Here we look for a crystal with a minimum direct gap of 1.29 eV, within 0.10 eV, among 14 crystals of three elements. One candidate at a time is calculated with r2SCAN using VASP. As a preparation step, all crystal structures were relaxed with PBE+D3(BJ).

The following table shows the mean atomic mass of each candidate, known in advance.

```json
[
  {"candidate": "Sb4Te3S3", "structure": "Cm", "mean atomic mass (u)": 97},
  {"candidate": "Sn3Se4S2", "structure": "R3", "mean atomic mass (u)": 82},
  {"candidate": "NaBiCl4", "structure": "C2/m", "mean atomic mass (u)": 62},
  {"candidate": "ZrPtSe4", "structure": "P2/c", "mean atomic mass (u)": 100},
  {"candidate": "Sn3Se2S4", "structure": "P-3m1", "mean atomic mass (u)": 71},
  {"candidate": "AlBiO3", "structure": "P4mm", "mean atomic mass (u)": 57},
  {"candidate": "Sb4Se3S3", "structure": "P2/m", "mean atomic mass (u)": 82},
  {"candidate": "AlB5N6", "structure": "Amm2", "mean atomic mass (u)": 14},
  {"candidate": "WMoO4", "structure": "P-6m2", "mean atomic mass (u)": 57},
  {"candidate": "CaCdBr4", "structure": "C2/m", "mean atomic mass (u)": 79},
  {"candidate": "WMoS4", "structure": "Pmmn", "mean atomic mass (u)": 68},
  {"candidate": "In4Se3S", "structure": "R3m", "mean atomic mass (u)": 91},
  {"candidate": "Ga2TeSe", "structure": "P-6m2", "mean atomic mass (u)": 87},
  {"candidate": "VOF3", "structure": "Pnc2", "mean atomic mass (u)": 25}
]
```

Since earlier results for crystals of three elements show that a higher mean atomic mass mostly comes with a smaller minimum direct gap, the mean atomic mass gives us a hint about where to look.

The first candidate is WMoO4, and its minimum direct gap comes out as 1.47 eV. The value lies above the target. A crystal with a higher mean atomic mass is therefore next: WMoS4, whose mean atomic mass is 68 u. It gives 1.58 eV. Contrary to expectation, WMoS4 moved the result away from the target. The mean atomic mass alone does not decide the outcome, and the search goes on. Because the result is too high, we choose Sn3Se2S4, whose mean atomic mass of 71 u is higher. Its result is 1.24 eV. That value is close enough to the target of 1.29 eV, and this crystal is the one the search was after. It took three runs.